The question is at which biaxial strain in the (010) plane the density of states near the Fermi level of LaCoO3 (Imma) reaches 0.66 states/eV per atom, within 0.02 states/eV per atom. It is answered by calculations with PBEsol in VASP. At settings other than -4.5, -3, -1.5 and 0 %, no runs could be done.

Starting at 0 %, one obtains 0.74 states/eV per atom.

At the outermost setting the first result exceeds the target. The remaining candidates all lie on one side of it, so −1.5 % follows, with the result 0.69 states/eV per atom.

A linear estimate from the last two results places the target near −2.4 %. The run is made at −3 %, the closest available setting, and yields 0.61 states/eV per atom.

The target of 0.66 states/eV per atom falls between the results for −3 % and −1.5 %, two adjacent settings, and outside the tolerance of both. The result for −1.5 %, 0.69 states/eV per atom, is the closer. Connecting the two results by a straight line gives about −2.1 % as the point where the target is reached.

Each of the runs discussed above appears in the table below, in order of execution.

| strain (%) | DOS within 0.2 eV of the Fermi level (states/eV per atom) |
|---|---|
| 0 | 0.74 |
| −1.5 | 0.69 |
| −3 | 0.61 |